## Finding the share of Sr replaced by Ba at which SrSnO3 (Imma) reaches a target lattice parameter b

For SrSnO3 (Imma), which share of Sr replaced by Ba brings the lattice parameter b to 8.377 Å? We accept a result within 0.010 Å. Calculations are done with SevenNet-l3i5, using SevenNet 0.13.0. Runs are possible only at 0, 25, 75 and 100 %.

At 25 %, the first run gives 8.206 Å. That is below the target. A single run cannot tell the direction, so we also try 100 %. It gives 8.375 Å. The result lies within the tolerance, so the search is over.